## Minimum direct gap of KLiTe (P4/nmm) as a function of pressure

The minimum direct gap of KLiTe (P4/nmm) depends on the pressure. The setting at which it reaches 3.0 eV, within 0.1 eV, is located here by calculations with rev-vdW-DF2 in VASP 6.6.1. The crystal structures had previously been relaxed with PBEsol, and these calculations were made on the relaxed structures. Calculations can be performed only at the following settings: 0, 1, 2 and 4 GPa.

At 0 GPa, the starting point, the result is 2.5 eV. The first run used a setting at one end of the available range, and its result was too low. Only settings on one side therefore remain, and the next run uses 1 GPa, which gives 2.7 eV. A linear estimate from the last two results places the target near 2.5 GPa. The run is therefore made at 2 GPa, the closest setting available, and yields 2.8 eV. A straight line through the last two runs reaches the target at about 4.0 GPa. The nearest available setting is 4 GPa, which gives 3.0 eV. This result agrees with the target of 3.0 eV within the tolerance, and the search ends after four runs.

The following table gives all runs in the order in which they were made.

| pressure (GPa) | minimum direct gap (eV) |
|---|---|
| 0 | 2.5 |
| 1 | 2.7 |
| 2 | 2.8 |
| 4 | 3.0 |